Here we ask which of 14 crystals that contain tellurium comes within 0.1 g/cm³ of a density of 4.9 g/cm³. Calculations with PBEsol in VASP are run for one candidate after another.

Here is the mean atomic mass of each candidate, known before the search begins.

| candidate | structure | mean atomic mass (u) |
|---|---|---|
| CdTe | zinc blende | 120 |
| MgTe | zinc blende | 76 |
| Bi2Te3 | P-3m1 | 160 |
| CdTe | I-4m2 | 120 |
| PbTeI6 | Cm | 137 |
| TiTe2 | fluorite | 101 |
| La3Te4 | I-43d | 132 |
| SrTe | WC type | 108 |
| BeTeSe3 | cubic perovskite | 75 |
| RhTe | CsCl type | 115 |
| BeTe | P6_3/mmc | 68 |
| TiTe2 | rutile | 101 |
| HfTeSe | P3m1 | 128 |
| PbTe | zinc blende | 167 |

For crystals that contain tellurium, earlier results point to a simple trend: the mean atomic mass and the density tend to rise together, so a higher mean atomic mass mostly means a higher density. That trend guides our choice.

The search opens with CdTe (I-4m2), whose calculated density is 5.8 g/cm³.

We are too high, which points to a crystal with a lower mean atomic mass. With 108 u, SrTe fits, and it gives 4.9 g/cm³.

This crystal matches the target of 4.9 g/cm³, so the search ends after two runs.